For BaSi2 (CdI2 type), the biaxial strain in the (11-20) plane is sought at which its strain normal to the plane comes to -0.85 %, within 0.10 %, by means of PET-OMat-S calculations performed with UPET 0.3.1. Calculations are available only at -1.5, -0.75, +0.75 and +1.5 %, so the answer can be given only in terms of these settings.

A first calculation at +0.75 % gives a value of -0.49 %. It is established that a crystal that is stretched in a plane usually gets thinner across it. As the value found up to this point is too high, the search continued at +1.5 %, where the calculation gave -0.89 %. The result is thus within the tolerance, which concludes the search after two runs. By interpolation between the runs, a value of exactly -0.85 % corresponds to a setting of about +1.425 %.